## The lattice parameter a of TaNb4N5 (Cm) as a function of share of N replaced by O, with a search for a target value

At which share of N replaced by O does the lattice parameter a of TaNb4N5 (Cm) reach 7.7043 Å, within 0.0010 Å? I answer this with MACE-MPA-0 calculations in MACE 0.3.16. I can give results for 0, 6.67, 10 and 20 % only, since these are the settings at which runs are possible.

At 6.67 %, the first result is 7.7165 Å.

This is above the target, and one run does not show which way to move. A second run at 0 % gives 7.7046 Å.

This is within the tolerance, so I stopped after two runs.